The aim was to find the biaxial strain in the (0001) plane at which LaAl2BiO6 (R32) has a volume per atom of 10.919 Å³, to within 0.040 Å³, using PBE calculations in GPAW 26.7.0. The available runs are restricted to -4.5, -3, -1.5 and 0 %, and intermediate settings were not computed.

The first run, at 0 %, gives 11.178 Å³.

So far the result is too high. Because stretching a crystal usually gives it more volume, the search continued with -1.5 % and obtained 10.928 Å³. The target, 10.919 Å³, is thus reached within the tolerance after two runs, and the search ends.